Calculations with PBEsol in VASP were used to determine at which biaxial strain in the (001) plane the volume per atom of ZrHf2TiO8 (Pm) came to 10.728 Å³, within 0.010 Å³. Runs were possible at -2.4, -1.6, -0.8 and 0 % and at no intermediate or further settings.

The first run, at −1.6 %, gave 10.833 Å³.

Because stretching a crystal usually gives it more volume, and the value obtained so far was too high, the appropriate next setting was −2.4 %. It gave 10.733 Å³.

The result lay within the tolerance of the target, so the search for 10.728 Å³ was complete after two runs.